Which of 13 crystals that contain aluminium has a minimum direct gap of 1.0 eV, within 0.1 eV? To find out, the minimum direct gap is calculated with LDA in CP2K 2026.2, one candidate at a time. Each candidate's mean nearest-neighbour distance has been calculated before. The values are as follows.

\begin{tabular}{lrr}
\hline
candidate & structure & mean nearest-neighbour distance (Å) \\
\hline
Sc3AlInN5 & R3m & 2.180 \\
Al3Sb2As & P3m1 & 2.539 \\
AlGaS3 & R32 & 2.362 \\
YAlBN3 & P3m1 & 1.775 \\
LaAlO3 & P3m1 & 2.041 \\
AlGa2InSe6 & Cm & 2.450 \\
AlGa3In2N6 & Cm & 1.939 \\
AlGa3Sb4 & P-43m & 2.626 \\
Al2Ga3N5 & R3m & 1.902 \\
Al3As2P & I-4m2 & 2.400 \\
Al4SbAs3 & Cm & 2.459 \\
MgAlGaO4 & R3m & 1.919 \\
AlGa5P6 & P31m & 2.338 \\
\hline
\end{tabular}

A pattern from earlier results for crystals that contain aluminium helps here: those whose mean nearest-neighbour distance is larger mostly have a minimum direct gap that is smaller.

We begin with YAlBN3. Its minimum direct gap comes out as 2.3 eV. Since the result is too high, the search turns to Sc3AlInN5, whose mean nearest-neighbour distance is larger at 2.180 Å. Its result is 1.5 eV. The last two results, taken along a straight line, suggest a mean nearest-neighbour distance of about 2.433 Å. Among the remaining candidates, AlGa2InSe6 with 2.450 Å lies closest. Its result is 1.0 eV. That is close enough to the target to end the search, after three runs, with this crystal.